**Biaxial strain in its plane required for a target mean nearest-neighbour distance in SnPbSeS (single layer)**

The question here is at which biaxial strain in its plane the mean nearest-neighbour distance of SnPbSeS (single layer) reaches 2.631 Å, within 0.001 Å. Calculations with LDA in GPAW are used to answer it. Runs are possible at 0, +0.75, +1.5 and +2.25 % and at no other setting.

Starting at +0.75 %, the calculation gives 2.640 Å. This is too high, and one run alone does not show which way to go, so a second run is made at 0 %. It gives 2.645 Å.

The straight line through the last two points crosses the target at about +2.10 %. Running at +2.25 %, the closest available setting, gives 2.630 Å. That result is close enough to 2.631 Å, and the search stops.